Cd2SO (P3m1): finding the biaxial strain in the (0001) plane that gives the wanted density

The task: find the biaxial strain in the (0001) plane at which Cd2SO (P3m1) has a density of 5.524 g/cm³, within 0.009 g/cm³. We use PBEsol in VASP for each run. Keep the available settings in mind. They are 0, +1.2, +2.4 and +3.6 %, and nothing in between.

The first run, at +2.4 %, gives 5.467 g/cm³. With the value too low, we look to what we know: stretching a crystal usually lowers its density. This points to +1.2 %, which gives 5.525 g/cm³. This is close enough to the target of 5.524 g/cm³, and we stop after two runs. An interpolation between the runs puts exactly 5.524 g/cm³ at roughly +1.22 %.